Finding the biaxial strain in the (001) plane that gives SrSbSe2F (P4/nmm) a chosen in-plane stress

For SrSbSe2F (P4/nmm), the in-plane stress depends on the biaxial strain in the (001) plane. The search seeks an in-plane stress of -1.304 GPa, within 0.300 GPa. The calculations use GPAW with r2SCAN+D3(BJ). The possible settings are -2.4, -1.2, +1.2 and +2.4 %. Values between them were not calculated.

A first calculation at +1.2 % yields 1.394 GPa. So far the value was too high. The search moved to -2.4 % because more stretching needs more tensile stress. This run gave -3.242 GPa.

The last two runs define a straight line. It meets the target at about -0.9 %. The next run is at -1.2 %, the nearest setting. The result is -1.508 GPa. The result lies within the tolerance. No further runs were needed.